Among 12 crystals of space group P6_3/mmc, one with a maximum zone-centre phonon frequency without LO shift of 248 cm⁻¹ to within 5 cm⁻¹ was sought. Candidates were calculated one at a time with EAM in LAMMPS. Each candidate's volume per atom has been obtained in earlier calculations. The values are summarised in the following table.

| candidate | volume per atom (Å³) |
|---|---|
| Pd | 14.77 |
| Au | 17.01 |
| MgAlAu2 | 19.30 |
| Re | 14.75 |
| TiAg3 | 17.37 |
| Ag3Pt | 16.07 |
| Cu | 11.90 |
| Ni2Mo | 12.78 |
| Ni2Pd | 12.86 |
| Ni | 10.84 |
| CoCu3 | 11.75 |
| Fe2Pd | 13.08 |

Among crystals of space group P6_3/mmc, a larger volume per atom has mostly gone with a lower maximum zone-centre phonon frequency without LO shift in earlier results, and the choice of candidates follows this trend.

The first candidate is Fe2Pd, with a calculated maximum zone-centre phonon frequency without LO shift of 255 cm⁻¹.

The value lies above the target. The search therefore moves to Re, whose volume per atom of 14.75 Å³ is larger, and obtains 247 cm⁻¹.

This matches 248 cm⁻¹ within the tolerance, and the search ends with this crystal.